This record covers a search among 14 crystals that contain vanadium for a mean nearest-neighbour distance of 2.0541 Å within 0.0300 Å. The mean nearest-neighbour distance of each candidate was calculated individually, using PET-OMAD-S in UPET 0.3.1.

Known values of the mean atomic mass for the candidates are tabulated below.

| candidate | mean atomic mass (u) |
|---|---|
| VW2Si6 (Fmmm) | 65 |
| Ti3VSi2Ge2 (Pm) | 49 |
| TaV (CsCl type) | 116 |
| VN (WC type) | 32 |
| V3Cu (Cu3Au type) | 54 |
| Zr3VC4 (Cmmm) | 47 |
| V2Ru3MoSi3 (Amm2) | 65 |
| Ti3V2N5 (R-3m) | 32 |
| TaVN2 (Imm2) | 65 |
| V2ZnO6 (C2) | 29 |
| Nb2V2WC5 (R-3m) | 53 |
| TaNb2V3C6 (P-6) | 49 |
| NbV2N3 (P-6) | 39 |
| VSi2 (P6_222) | 36 |

The candidates were ordered using a trend found in earlier results for crystals that contain vanadium: those with a higher mean atomic mass mostly had a larger mean nearest-neighbour distance.

A first calculation for V2Ru3MoSi3 returned 2.4290 Å. To bring the value down, a lower mean atomic mass was needed. VSi2, at 36 u, was calculated and returned 2.4723 Å. VSi2 did not follow the rule of thumb: its result moved away from the target. The mean atomic mass alone was therefore not decisive, and further candidates were calculated. With the result too high, the search moved to a lower mean atomic mass: VN (32 u), which gave 2.0405 Å. The requirement was met, and no further crystals were examined.